For AlCuS2 (I-42d), the biaxial strain in the (110) plane was sought at which the density equalled 3.43 g/cm³ to within 0.01 g/cm³. The density was calculated with PBEsol using the unnamed plane-wave code. The calculations were restricted to -3, -1.5, 0, +1.5 and +3 %, and no other settings were available.

A first calculation was carried out at +1.5 % and gave 3.50 g/cm³. The current value was too high, and because stretching a crystal usually lowers its density, the search turned to the side this implied. At +3 % the result was 3.43 g/cm³. This value satisfied the tolerance set for the target, and the search finished after two runs in total.